Finding a crystal with a target minimum direct gap among sheets that contain selenium

The aim is to find, among 15 sheets that contain selenium, one with a minimum direct gap of 1.518 eV to within 0.050 eV. I compute the minimum direct gap for one candidate at a time using LDA in Quantum ESPRESSO 7.5. The mean nearest-neighbour distance of each candidate is known from earlier calculations and is listed in the table below.

| candidate | form | mean nearest-neighbour distance (Å) |
|---|---|---|
| Hf2Se3S | single layer | 2.5879 |
| WSeS | single layer | 2.4267 |
| Ge2TeSe | single layer | 2.6122 |
| MoSe2 | turned 180°, Se over a hollow | 2.5017 |
| SnSeS | single layer | 2.5963 |
| BiSbSe3 | single layer | 2.8249 |
| Mo2SeS3 | single layer | 2.3958 |
| W2SeS3 | single layer | 2.4048 |
| ZrSe2 | single layer | 2.6547 |
| Y2TeSe2 | single layer | 2.8396 |
| MoTeSe | turned 180°, Se over Mo | 2.5749 |
| Al2TeSe | 3 layers | 2.5300 |
| WMoSe4 | single layer | 2.5034 |
| PtSeS | 2 layers | 2.4192 |
| MoSeS | single layer | 2.4209 |

Among sheets that contain selenium, a larger mean nearest-neighbour distance has mostly gone with a smaller minimum direct gap in earlier results, and I rely on this to choose among the candidates.

For the first candidate, MoSeS, the calculation gives 1.762 eV. The result exceeds the target. I therefore choose MoSe2, whose mean nearest-neighbour distance is larger at 2.5017 Å, and obtain 1.610 eV. A linear estimate from the last two points gives a mean nearest-neighbour distance of about 2.5506 Å. I therefore calculate Al2TeSe, with 2.5300 Å the closest remaining, and get 1.508 eV. This crystal is the one sought, as its value is close enough to 1.518 eV to meet the tolerance.